The pressure is varied until the calculated change in volume per atom of HgSe (zinc blende) comes within 0.40 % of -9.48 %. All runs use MACE-MPA-0+D3(BJ) in MACE. Results may be obtained at 2, 4, 6 and 8 GPa, but not at intermediate or other settings.

A first calculation at 8 GPa gives a value of -11.90 %. The value from the first run was too low, and that run already used an extreme setting. So the search can only go one way. 4 GPa comes next and gives -7.15 %.

A straight line through the last two runs reaches the target at about 6.0 GPa. The nearest available setting, 6 GPa, gives -9.72 %. This satisfies the tolerance. In total the search comprised three runs.